### A search for elastic constant C33 among crystals that contain indium

Here we search 10 crystals that contain indium for an elastic constant C33 of 235.40 GPa, to within 9.00 GPa. Each candidate is calculated in turn with MACE-MPA-0, using MACE. Earlier calculations already give the mean nearest-neighbour distance of each candidate:

```
candidate           mean nearest-neighbour distance (Å)
Al3GaIn3As7 (R3m)                                  2.53
InCdSbS (R3m)                                      2.65
ScAlIn2O6 (P4/mmm)                                 2.07
GaInSbN (P3m1)                                     2.21
InNi4Ag (P-6m2)                                    2.50
In4CuAg (I422)                                     2.88
GaIn3Sb4 (R3m)                                     2.80
In4As3P (I-42m)                                    2.62
Al4InN5 (R-3m)                                     2.08
InNi2AuSb (P3m1)                                   2.62
```

In earlier results for crystals that contain indium, a lower elastic constant C33 mostly came with a larger mean nearest-neighbour distance, so the mean nearest-neighbour distance serves as a guide.

We start with In4As3P. Its elastic constant C33 comes out at 74.75 GPa.

Below target. Next is GaInSbN, chosen for its smaller mean nearest-neighbour distance (2.21 Å), and it gives 113.61 GPa.

That is too low, so a crystal with a smaller mean nearest-neighbour distance is next: ScAlIn2O6, whose mean nearest-neighbour distance is 2.07 Å. It gives 241.11 GPa.

This crystal fits the target, and the search ends here.